**Search for the pressure that gives ZnO (wurtzite) a target minimum direct gap**

At which pressure does ZnO (wurtzite) have a minimum direct gap of 0.721 eV? A deviation of up to 0.005 eV is accepted. The search uses PBEsol calculations run in Quantum ESPRESSO. The set of accessible settings is limited to 0, 4, 8 and 12 GPa.

The first run is made at 12 GPa. It gives 0.818 eV. The first run used a setting at one end of the range. Its result was too high. Only settings on one side now remain. The next run uses 8 GPa. It gives 0.789 eV. A straight line through the last two runs reaches the target at about -1.4 GPa. The nearest available setting is 0 GPa. It gives 0.722 eV. This lies within the tolerance. The search ends after three runs.

Below, the runs are listed in the order in which they were carried out.

\begin{tabular}{lr}
\hline
pressure (GPa) & minimum direct gap (eV) \\
\hline
12 & 0.818 \\
8 & 0.789 \\
0 & 0.722 \\
\hline
\end{tabular}